This search aims to find the pressure at which InP (zinc blende) attains a band gap of 0.830 eV, to within 0.020 eV, using PBEsol calculations in Quantum ESPRESSO. Runs were possible at 0, 2, 4 and 6 GPa and at no other settings, which limits the question to these points.

At 6 GPa, the initial run gives 0.964 eV.

With the first run at a limit of the range and its value too high, the search could move in one direction only. It turned next to 2 GPa, and the result was 0.709 eV.

A linear estimate from the last two runs points to about 3.9 GPa, so we run at 4 GPa, the closest available setting, and obtain 0.844 eV.

The result falls within the tolerance, which ends the search after three runs.